The goal is to find the biaxial strain in the (010) plane at which the in-plane stress for Zr2TiN3 (P2_1/m) comes to -11.089 GPa, within 1.000 GPa. I ran PBEsol calculations in VASP at several settings. Runs are limited to -2, -1, +1 and +2 %, and no other settings are available.

I started at +1 % and got 5.069 GPa. As the value is too high and more stretching needs more tensile stress, the search shifts to -1 %. That run gave -5.565 GPa.

A straight line through the last two runs hits the target at about -2.0 %. The nearest setting available is -2 %, which gives -11.549 GPa. That sits within the tolerance of the target, so no further runs are needed. Total: three runs.